## Target lattice parameter b of TaNb2N3 (C2/m) and the pressure that yields it

Calculations with PBEsol in Quantum ESPRESSO 7.5 determine at which pressure the lattice parameter b of TaNb2N3 (C2/m) comes to 3.0367 Å within 0.0020 Å. The available settings are limited to 0, 5, 10 and 15 GPa.

A first run at 0 GPa gives a value of 3.0770 Å. So far the result is too high. From physics, pressure usually shortens the lattice parameters. This points to 10 GPa, and the run gives 3.0489 Å. From a straight line through the two most recent runs, the target lies at roughly 14.3 GPa. At 15 GPa, the closest available setting, we find 3.0373 Å. This lies within the tolerance of the target, and the search ends here.